**Reaching a wanted density in BeTe (zinc blende) by adjusting the biaxial strain in the (110) plane**

We now ask at which biaxial strain in the (110) plane the density of BeTe (zinc blende) reaches 4.85 g/cm³, to within 0.01 g/cm³, and we answer this with calculations using PBEsol in VASP 6.6.1. Here the choice is limited: a run can be performed at 0, +1.2, +2.4 and +3.6 %, and at no other setting.

We begin at 0 %, where the calculation yields 5.13 g/cm³.
We know that stretching a crystal usually lowers its density. With the current value too high, this points us toward +2.4 %, and the run there gives 4.95 g/cm³.
By a linear estimate from the last two runs, the target should lie at about +3.7 %. The run at +3.6 %, the nearest setting available, gives 4.86 g/cm³.
This meets the target of 4.85 g/cm³ within the tolerance, which brings the search to an end.